At what biaxial strain in the (110) plane does the density of Al2Pt (antifluorite) reach 7.79 g/cm³, to within 0.01 g/cm³? This question is addressed here by calculations with PBE in CP2K. The set of settings at which calculations were possible is limited to 0, +0.8, +1.6 and +2.4 %.

Calculated at 0 %, the value is 7.88 g/cm³.

At this stage the result is too high. It is known that stretching a crystal usually lowers its density, and the search therefore moves to +1.6 %. This setting gives 7.79 g/cm³. This lies within the tolerance around the target of 7.79 g/cm³, and the search ends after two runs.